**Search for the pressure at which Ga2AgAu (Heusler) reaches a set mean nearest-neighbour distance**

At which pressure does the mean nearest-neighbour distance of Ga2AgAu (Heusler) come to 2.862 Å, within 0.006 Å? I settle this with PBE calculations in GPAW. The set of settings I can compute is fixed to 0, 3, 6 and 12 GPa, and no other setting can be checked.

I begin with a run at 12 GPa and obtain 2.754 Å. So far the value is too low. It is known that pressure usually brings the atoms closer together. I therefore choose 6 GPa as the next setting and obtain 2.799 Å. I estimate the target at about -2.4 GPa with a straight line through the previous two runs. Running at 0 GPa, the nearest setting, I obtain 2.865 Å. That meets the target of 2.862 Å within the tolerance, and the search ends after three runs.